At which biaxial strain in the (10-10) plane does the density of InBAsP (P3m1) come to 4.986 g/cm³, within 0.010 g/cm³? This is determined here with PBEsol calculations carried out in VASP. Runs can be carried out only at -1.6, -0.8, 0, +0.8 and +1.6 %, so the answer has to be found among these settings.

The initial run is made at 0 % and gives 5.040 g/cm³.

So far the value is too high. Since stretching a crystal usually lowers its density, the next setting should lie on the side that corrects this, and +0.8 % was chosen. It gave 4.988 g/cm³.

With this result the target of 4.986 g/cm³ is met within the tolerance, and the search ends.